**Finding the pressure at which K3Bi (Fm-3m) reaches a target mean nearest-neighbour distance**

The task is to bring the mean nearest-neighbour distance of K3Bi (Fm-3m) to 3.649 Å, within 0.006 Å, by changing the pressure. Each run is an r2SCAN calculation in VASP. Only a fixed set of settings can be used. These are 0, 0.5, 1 and 1.5 GPa.

The first setting is 0 GPa. It gives 3.727 Å.

With the value too high, and knowing that pressure usually brings the atoms closer together, we choose 0.5 GPa. This run gives 3.684 Å.

Fit a straight line to the last two points. It predicts the target at about 0.91 GPa. So we try 1 GPa, which gives 3.647 Å.

The result lies within the tolerance of the target value. We stop.